## Search among crystals of space group I-4m2 that contain arsenic for a target mean nearest-neighbour distance

A crystal with a mean nearest-neighbour distance of 2.470 Å, to within 0.010 Å, is to be found among 10 crystals of space group I-4m2 that contain arsenic. Each candidate is calculated in turn with WC in SIESTA 5.4.2. The candidates are listed below together with their known mean atomic mass.

| candidate | mean atomic mass (u) |
|---|---|
| Ga5AsP4 | 54.74 |
| Sc2AgAsSe2 | 71.77 |
| In2AgAsSe2 | 95.06 |
| In5AsP4 | 77.29 |
| In3SbAs2 | 102.68 |
| AlGa2As3 | 65.20 |
| Ga2AgAsS2 | 64.39 |
| Al5AsP4 | 33.37 |
| Al2AgAsSe2 | 65.78 |
| Ga2AgAsSe2 | 80.03 |

A trend known from earlier results for crystals of space group I-4m2 that contain arsenic was used: a higher mean atomic mass mostly goes with a larger mean nearest-neighbour distance.

The first candidate is In5AsP4, and its mean nearest-neighbour distance comes out as 2.571 Å. The last value lies above the target. Moving to a lower mean atomic mass, Ga5AsP4 (54.74 u) is calculated, and 2.383 Å is obtained. A straight line through the last two results puts the target at a mean atomic mass of about 65.18 u. Of the remaining candidates, AlGa2As3 comes closest with 65.20 u, and it gives 2.466 Å. The target 2.470 Å is thereby met, so this crystal was taken as the one looked for.